For BiVO4 (I4_1/amd), which strain along [110] under uniaxial stress gives a uniaxial stress of 0.772 GPa, within 0.100 GPa? We answer this with calculations in SevenNet, using SevenNet-0. The choice of settings is limited to -2.4, -1.2, +1.2 and +2.4 %, and no further values can be calculated.

A first calculation at +1.2 % yields 0.458 GPa.

The value so far is too low. Since more stretching needs more tensile stress, the next setting to try is +2.4 %, which gives 0.983 GPa.

No available setting meets the tolerance. The neighbouring settings +1.2 % and +2.4 % give results on either side of 0.772 GPa, and the closest is +2.4 %, at 0.983 GPa. Interpolating linearly between them, the target would be reached at roughly +1.9 %.